Using UPET 0.3.1 and PET-OMAD-S, a series of runs was performed on Mg3Sb2 (P-3m1) to locate the pressure at which its mean nearest-neighbour distance equals 2.8218 Å within 0.0030 Å. Runs can be carried out at 0, 1, 2 and 3 GPa and at no other settings.

The search begins at 0 GPa, where the result is 2.8719 Å. The result up to this point is too high. Given that pressure usually brings the atoms closer together, the setting 2 GPa is taken next, and it gives 2.8367 Å. The last two runs, joined by a straight line, point to approximately 2.8 GPa. At 3 GPa, the closest available setting, the value is 2.8209 Å. The value 2.8209 Å obtained at 3 GPa satisfies the target, so no further runs are required.

The following table gives all runs described above, in the order in which they were made.

```
pressure (GPa)  mean nearest-neighbour distance (Å)
0                                            2.8719
2                                            2.8367
3                                            2.8209
```